Calculations with PBEsol in the unnamed code are used to determine the biaxial strain in the (001) plane at which the density of WO3 (P4/ncc) comes to 6.99 g/cm³, within a tolerance of 0.02 g/cm³. The calculations, however, can only be carried out at -2, -1, 0, +1 and +2 %, and at no other settings.

We begin at 0 %, where the calculation yields 7.10 g/cm³.

The result up to this point is too high. It is known that stretching a crystal usually lowers its density, so the setting has to be shifted accordingly, and with +2 % the calculation gives 6.87 g/cm³.

If the last two results are joined by a straight line, the target falls at about +1.0 %. The closest setting on offer is +1 %, which gives 6.98 g/cm³.

Since this is within the tolerance, no further runs are needed, and the search ends after three runs.